Calculations (r2SCAN, the unnamed code) are used to find at which pressure the density of Nb5CN4 (R-3m) equals 8.250 g/cm³, to within 0.020 g/cm³. Calculations can be carried out at 0, 5, 10 and 20 GPa and at no other settings.

The search begins at 0 GPa, which gives 8.136 g/cm³.
The value so far is too low. Since pressure raises the density, the next setting was taken on the side this indicates: 10 GPa, which gave 8.385 g/cm³.
By a straight line through the two latest results, the target lies at about 4.6 GPa. The run at 5 GPa, nearest to it, gives 8.264 g/cm³.
This falls within the tolerance, so no further settings were tried.